Our task is to find the biaxial strain in the (0001) plane at which AlBiO3 (R3c) has a minimum direct gap of 2.99 eV, within 0.01 eV. Calculations with PBEsol, run in GPAW 26.7.0, will answer it. Only the settings -2, -1, 0, +1 and +2 % are open to calculation, and no values in between can be tried.

The first run, at -2 %, gives 2.87 eV. Starting at an end of the range gave a value that was too low. That leaves a single direction to search in, and the next choice is -1 %. It yields 2.91 eV. Drawing a straight line through the last two results, we expect the target at roughly +1.0 %. We run at +1 %, the closest available setting, and obtain 2.96 eV. The last two points, joined by a straight line, reach the target at about +2.2 %. At +2 %, the nearest setting, the result is 2.98 eV. This meets the tolerance, and no further runs are needed.